# Finding the right share of Co replaced by Ir for a chosen mean nearest-neighbour distance in MnCoGe2 (P6/mmm)

We want the share of Co replaced by Ir at which MnCoGe2 (P6/mmm) has a mean nearest-neighbour distance of 2.418 Å, to within 0.004 Å, and we find it with PBEsol calculations in the unnamed plane-wave code. Results can be obtained for 0, 33.3, 66.7 and 100 % and nothing in between.

The search opens at 100 %, with a result of 2.503 Å.

The opening run sat at one end of the range of settings, and its value was too high. With only one direction left to explore, we move to 33.3 %, which produces 2.449 Å.

That was a step the right way, but not a big enough one. At 0 %, further along, the result is 2.420 Å.

This is close enough to the target of 2.418 Å, and the search stops.